The band gap of LiAlO2 (R-3m) as the biaxial strain in the (11-20) plane is varied

We want to know the biaxial strain in the (11-20) plane for which the band gap of LiAlO2 (R-3m) comes to 8.62 eV within 0.01 eV. Calculations with HSE06@PBE, carried out in GPAW, will tell us. The crystal structures used here had been relaxed beforehand with LDA. For this task, the runs have been set up at -0.5, 0, +0.5 and +1 % and at no other settings.

At 0 %, where we start, the calculation gives 8.70 eV. Because the result is too high and a single run says nothing about the direction, we add a run at +1 %. The result is 8.53 eV. The linear estimate based on the last two runs is about +0.47 %. Since +0.5 % is the nearest setting we have, we run there and find 8.61 eV. That is close enough to the target of 8.62 eV, and the search stops after three runs.